# Searching crystals of space group Cm for a target Young's modulus

Which of 12 crystals of space group Cm has a Young's modulus of 58.00 GPa, within 8.00 GPa? The Young's modulus is calculated for one candidate at a time with PET-OMat-S in UPET.

The table below gives the mean nearest-neighbour distance of each candidate, taken from earlier calculations.

<table>
<tr><th>candidate</th><th>mean nearest-neighbour distance (Å)</th></tr>
<tr><td>ZnBe2CdTeSe3</td><td>2.36</td></tr>
<tr><td>CoNi7SiGe7</td><td>2.34</td></tr>
<tr><td>Nb3Si3C5</td><td>1.94</td></tr>
<tr><td>Cd3Hg3SeS5</td><td>2.59</td></tr>
<tr><td>AlGa5As2N4</td><td>2.05</td></tr>
<tr><td>NbPdW2Si5</td><td>2.61</td></tr>
<tr><td>Mg4In8SbAs3</td><td>2.82</td></tr>
<tr><td>AlGa3SbAs2P</td><td>2.47</td></tr>
<tr><td>Si4GeSnPbC5</td><td>1.99</td></tr>
<tr><td>SnPb5Se3S3</td><td>2.97</td></tr>
<tr><td>Sn4Se3S5</td><td>2.64</td></tr>
<tr><td>MgCdSeS</td><td>2.53</td></tr>
</table>

For crystals of space group Cm, earlier results link mean nearest-neighbour distance and Young's modulus. A larger mean nearest-neighbour distance usually comes with a lower Young's modulus. The next candidate is chosen on this basis. The search starts with Si4GeSnPbC5. The result is 233.67 GPa. This is above the target. A candidate with a larger mean nearest-neighbour distance is needed, and NbPdW2Si5 (2.61 Å) is chosen. It gives 195.27 GPa. That is too high. The next candidate has a larger mean nearest-neighbour distance. It is SnPb5Se3S3, at 2.97 Å, and it gives 53.63 GPa. This crystal meets the target of 58.00 GPa. The search stops here.